The strain normal to the plane of BaS (rock salt) is to be brought to 0.34 % (tolerance 0.06 %) by varying the biaxial strain in the (001) plane. Each run uses PBE+D3(BJ) in GPAW 26.7.0. Settings that can be run are limited to -2, -1, +1 and +2 %.

Starting at +1 %, the result is −0.30 %. With the value too low, −2 % is taken next, since a crystal that is stretched in a plane usually gets thinner across it. Obtained: 0.60 %. A straight line through the last two runs reaches the target at about −1.1 %. Nearest available setting −1 %: 0.30 %. The target was 0.34 %, and this result is within tolerance. Done.